Here we search for the strain along [1-100] under uniaxial stress that gives SnSe2 (CdI2 type) a volume per atom of 27.08 Å³, within 0.01 Å³. Each run is a calculation with rVV10 in Quantum ESPRESSO. Only the settings 0, +0.75, +1.5 and +2.25 % can be used for the runs, so we have to pick from this list.

Our first run is at 0 %. It gives 26.96 Å³. The value so far is too low. Since stretching a crystal usually gives it more volume, the next run uses +1.5 %, and it gives 27.08 Å³. That is close enough to the target of 27.08 Å³, so the search stops here after two runs.